### Finding the biaxial strain in the (0001) plane at which RhRu9 (P-6m2) attains a chosen in-plane stress

The aim here is to find at which biaxial strain in the (0001) plane the in-plane stress of RhRu9 (P-6m2) comes to 7.41 GPa, within 2.00 GPa. I answer this with r2SCAN calculations in VASP. Calculations can be carried out only at the following settings: -2.4, -1.2, +1.2 and +2.4 %.

The initial calculation at -2.4 % resulted in -19.28 GPa. The value obtained so far was too low. Since more stretching needs more tensile stress, I chose +1.2 % as the next setting, which gave 7.62 GPa. With this value inside the tolerance, I stopped the search after two runs in total.